This example searches among 11 lead-doped crystals. The goal is a substitution energy of 1.03 eV, within 0.20 eV. Each run calculates one candidate with PET-OMat-S in UPET.

We already know the change in volume per atom of every candidate from earlier calculations. The values are as follows.

| candidate | crystal structure | defect | change in volume (%) |
|---|---|---|---|
| Zr3VN4 | Pm-3m | Pb-doped, cell of 32 atoms | 3.550 |
| Ti2CN | R-3m | Pb-doped, cell of 28 atoms | 3.821 |
| AlIn2Sb2As | P3m1 | Pb-doped, +2% biaxial strain in the (0001) plane, cell of 24 atoms | 0.826 |
| Ba3In2O5F2 | I4/mmm | Pb-doped, cell of 24 atoms | 3.123 |
| AlGa2SbAs2 | P3m1 | Pb-doped, cell of 24 atoms | 3.134 |
| CaAl2 | cubic Laves | Pb-doped, cell of 48 atoms | 1.296 |
| GaIn3As4 | R3m | Pb-doped, cell of 32 atoms | 2.366 |
| GaCuTe2 | R3m | Pb-doped, cell of 28 atoms | 5.832 |
| TiS | WC type | Pb-doped, cell of 36 atoms | 3.987 |
| InGaZnO4 | R3m | Pb-doped, cell of 28 atoms | 4.843 |
| AlGa5Sb3As3 | R3 | Pb-doped, cell of 24 atoms | 3.163 |

For lead-doped crystals, earlier results link the two properties: a larger change in volume per atom mostly comes with a higher substitution energy. This tells us which candidate to try.

We start with Pb-doped CaAl2. The result is 0.33 eV.

Too low. We move to a larger change in volume per atom and choose Pb-doped GaIn3As4 (2.366 %). This gives 0.87 eV.

The search ends here, since this crystal is the one we looked for.